# A target minimum direct gap among crystals of space group C2/m

The task: find one of 10 crystals of space group C2/m whose minimum direct gap is 0.83 eV, within 0.20 eV. We calculate candidates one by one with LDA in ABINIT. We take the structures as relaxed with PBE.

For all candidates the mean atomic mass is known in advance. Here it is:

| candidate | mean atomic mass (u) |
|---|---|
| Sc2O3 | 27.58 |
| Sr2HfPbO6 | 65.69 |
| ZrTiO4 | 33.85 |
| Al2O3 | 20.39 |
| Ga2O3 | 37.49 |
| K4LiGaF8 | 27.50 |
| In2O3 | 55.53 |
| TiO2 | 26.62 |
| K4LiAlF8 | 24.45 |
| Li2CoRhO4 | 29.96 |

For crystals of space group C2/m, earlier results link the two properties: when the mean atomic mass is higher, the minimum direct gap is mostly smaller. We choose candidates with this in mind. The first candidate is Ga2O3. Its minimum direct gap comes out as 1.92 eV. Too high. In2O3 has a higher mean atomic mass, 55.53 u. Its result is 0.65 eV. This crystal fits the target of 0.83 eV. We end the search here.